Our task is to find the biaxial strain in the (001) plane at which CaS (rock salt) has a bulk modulus of 55.4 GPa, within 0.5 GPa. Calculations with PBEsol, run in Quantum ESPRESSO, will answer it. The choice is restricted to 0, +0.8, +1.6 and +2.4 %, since these are the only settings at which a run can be made.

Our first calculation is made at 0 %. It gives 61.8 GPa. Starting at an end of the range gave a value that was too high. That leaves a single direction to search in, and the next choice is +1.6 %. It yields 55.1 GPa. This meets the tolerance, and no further runs are needed. Interpolation between the runs places exactly 55.4 GPa at about +1.528 %.